The goal is to find, among 11 crystals that contain gallium, one with a maximum zone-centre phonon frequency without LO shift of 430.99 cm⁻¹ ± 20.00 cm⁻¹. Each candidate is calculated with PBE in VASP. The table lists the mean nearest-neighbour distance of each candidate, taken from earlier calculations.

\begin{tabular}{lrr}
\hline
candidate & structure & mean nearest-neighbour distance (Å) \\
\hline
Ga2InN3 & P-3m1 & 2.1871 \\
GaGe & zinc blende & 2.5097 \\
GaRu2P & P2\_1 & 2.3574 \\
YGaP2 & P-4m2 & 2.5086 \\
Sc2GaN3 & Immm & 2.1927 \\
Ga4SbAs2P & Pm & 2.4691 \\
GaIn3O6 & R3 & 2.0773 \\
AlGaSbAs & Cm & 2.5410 \\
GaAl3N4 & Pmm2 & 1.9055 \\
LuYGaN3 & Imm2 & 2.2677 \\
BaGaSnH & P3m1 & 2.2347 \\
\hline
\end{tabular}

Among crystals that contain gallium, a larger mean nearest-neighbour distance has mostly gone with a lower maximum zone-centre phonon frequency without LO shift in earlier results. The search uses this to pick candidates. Starting with GaGe, we obtain a maximum zone-centre phonon frequency without LO shift of 186.51 cm⁻¹. The result is below the target. We move to a smaller mean nearest-neighbour distance and try GaRu2P (2.3574 Å), which gives 427.05 cm⁻¹. This crystal meets the target of 430.99 cm⁻¹ within tolerance, so the search stops.